# A search among crystals that contain gallium for a chosen bulk modulus

Among 12 crystals that contain gallium, I looked for one with a bulk modulus of 182 GPa, within 7 GPa, calculating the bulk modulus with PBEsol in VASP 6.6.1 for one candidate at a time. From earlier calculations, the formation energy of every candidate is already known. The values are as follows.

```
candidate,formation energy (eV/atom)
GaB2P3 (P3m1),-0.1952
Ga4SbAs3 (Pmm2),-0.2443
Ga4InN5 (I-4),-0.4827
AlGa2N3 (Immm),-0.5738
Ga3Sb2P (Imm2),-0.1803
Al3GaInAs5 (Imm2),-0.3498
Al2GaInN4 (P-42m),-0.8618
AlGaIn2Sb4 (I-4),-0.0927
MnGaCo2 (Heusler),-0.2525
AlGa3In2Sb6 (P3m1),-0.0696
Al2Ga3As2P3 (Imm2),-0.4142
Ga3B2P5 (R3m),-0.1844
```

Earlier results for crystals that contain gallium show that those with a higher formation energy mostly have a lower bulk modulus. I used this to guide the choice of candidates. The first candidate was Ga3Sb2P, for which the bulk modulus came out as 61 GPa. This value is too low. A lower formation energy was called for, so I chose AlGa2N3, at -0.5738 eV/atom, which gave 243 GPa. From a linear estimate through the last two results, a formation energy of about -0.4419 eV/atom would be needed. The nearest candidate left was Al2Ga3As2P3, at -0.4142 eV/atom, giving 79 GPa. A linear estimate from the last two results gives a formation energy of about -0.5144 eV/atom. The closest remaining candidate is Ga4InN5, with -0.4827 eV/atom, which gave 175 GPa. This crystal is therefore the one sought, found after four runs.